**Target effective hole mass within crystals of space group P3m1**

The question is which of 16 crystals of space group P3m1 reaches an effective hole mass of 0.640 mₑ, within 0.050 mₑ. Candidates are calculated one after another using r2SCAN in VASP. Geometries come from an earlier relaxation with PBEsol.

Earlier calculations give the band gap of every candidate:

| candidate | band gap (eV) |
|---|---|
| YAuTe2 | 0.36 |
| LaGdO3 | 4.25 |
| Zn4TeSe3 | 1.12 |
| AgSbSO | 0.92 |
| Mg2Cd4Te3Se3 | 0.97 |
| ScAl5N6 | 3.45 |
| Be3Cd3SeS5 | 2.19 |
| AlGaInP3 | 1.55 |
| In3BN4 | 0.44 |
| LiInTe2 | 0.36 |
| InAlSb2 | 0.93 |
| Mg2ZnCdS4 | 2.54 |
| Sc2AsN | 1.27 |
| Al3As2P | 1.72 |
| YScO3 | 4.18 |
| ScBN2 | 2.36 |

Earlier results for crystals of space group P3m1 show that those with a larger band gap mostly have a larger effective hole mass. This guides the choice. A first calculation for InAlSb2 gives 0.143 mₑ. Since the value is too low, AlGaInP3 is tried next for its larger band gap of 1.55 eV. It gives 0.275 mₑ. Linear estimate from the last two results: a band gap of about 3.26 eV. Next is ScAl5N6 (3.45 eV), the closest left, with 1.481 mₑ. A straight line through the last two results puts the target at a band gap of about 2.13 eV. Of those left, Be3Cd3SeS5 comes nearest (2.19 eV) and gives 0.641 mₑ. The search ends here, with this crystal as the answer.